Among 11 crystals that contain tungsten, one with a formation energy of −1.78 eV/atom, within 0.03 eV/atom, is sought. The formation energy is obtained with PBEsol in GPAW, one candidate per run. Earlier calculations give the mean nearest-neighbour distance for every candidate, as shown in the following table.

| candidate | structure | mean nearest-neighbour distance (Å) |
|---|---|---|
| HfW5N6 | C2/m | 2.08 |
| VWSi3Ge | Cm | 2.58 |
| NaLaW2Se8 | I-4 | 2.45 |
| WMo2 | I4/mmm | 2.72 |
| FeW3 | R-3m | 2.67 |
| K3NaW2O6 | P-3 | 2.08 |
| WMoS6 | P4mm | 2.21 |
| CoW2B2 | Immm | 2.09 |
| FeCo3Cu3W | P-4m2 | 2.50 |
| Ta2NbW3 | Cmm2 | 2.74 |
| TiIrWMo | F-43m | 2.69 |

To steer the search, the trend from earlier results for crystals that contain tungsten is used. Where the mean nearest-neighbour distance is larger, the formation energy is mostly higher as well. Starting with NaLaW2Se8, the result is −0.55 eV/atom. Above target. Next is K3NaW2O6, chosen for its smaller mean nearest-neighbour distance (2.08 Å), with the result −1.77 eV/atom. This crystal meets the target, which ends the search.